**Selection by band gap among crystals that contain gallium**

The search concerns which of 10 crystals that contain gallium has a band gap of 0.501 eV to within 0.090 eV. Candidates are evaluated one by one using r2SCAN in VASP 6.6.1. Earlier calculations provide the formation energy of every candidate, and these values are collected below.

| candidate | structure | formation energy (eV/atom) |
|---|---|---|
| GaAg2BiO4 | P-3m1 | −0.96 |
| Ga5InAs6 | P3m1 | −0.43 |
| GaIn5Sb6 | C2/m | −0.03 |
| Sc2GaInN4 | C2/m | −1.09 |
| GaIn3Sb4 | Pm-3m | 0.01 |
| Sc2AlGaO6 | R3 | −3.23 |
| Ga4In3Sb7 | R3m | −0.21 |
| GaInBP3 | Imm2 | −0.16 |
| Ga6As5P | Cm | −0.46 |
| YScGaN3 | Pm | −1.36 |

Candidates are selected on the basis that, for crystals that contain gallium, earlier results mostly link a higher formation energy with a smaller band gap.

A value of 0.000 eV is obtained for GaIn3Sb4, the first candidate. The value falls short of the target, so a candidate with a lower formation energy is chosen. For Ga4In3Sb7 (−0.21 eV/atom), 0.000 eV is obtained. A lower formation energy is sought next because the value is too low, and Ga6As5P, with a formation energy of −0.46 eV/atom, gives 1.137 eV. Taking a straight line through the preceding two results, a formation energy near −0.32 eV/atom is predicted. Among the remaining crystals, Ga5InAs6 (−0.43 eV/atom) is nearest and yields 0.447 eV. With this value, the target of 0.501 eV is reached, and this crystal was taken as the answer after four runs.